### Finding the thickness of a film with (10-10) faces at which AlInCu2O4 (P-3m1) reaches a set surface energy

For AlInCu2O4 (P-3m1), find the thickness of a film with (10-10) faces at which the surface energy comes to 0.68 J/m² within 0.01 J/m². Each run is a calculation with PBEsol in Quantum ESPRESSO. Only the following settings are available: 5.3, 8, 10.6 and 13.3 Å.

Starting at 10.6 Å, the result is 0.55 J/m².
The result lies below the target. To find the direction, a second run is made at 5.3 Å: 0.67 J/m².
At 5.3 Å the result is 0.67 J/m², which meets the target of 0.68 J/m². That took two runs in all.